The question addressed by these PBEsol calculations in VASP 6.6.1 is at which pressure the lattice parameter a of Ca3Zn4As4 (Immm) equals 4.00 Å, within a tolerance of 0.01 Å. Runs can be performed at 0, 2.5, 5 and 10 GPa, and at no settings in between.

A first calculation at 5 GPa returns 3.91 Å.

At this point the result is too low. It is known that pressure usually shortens the lattice parameters. This points the search toward 2.5 GPa, where the value is 3.95 Å.

According to a straight line through the previous two runs, the target lies at about -0.6 GPa. At 0 GPa, the setting closest to this, the calculation gives 4.00 Å.

This meets the target of 4.00 Å within the tolerance, so the search stops after three runs.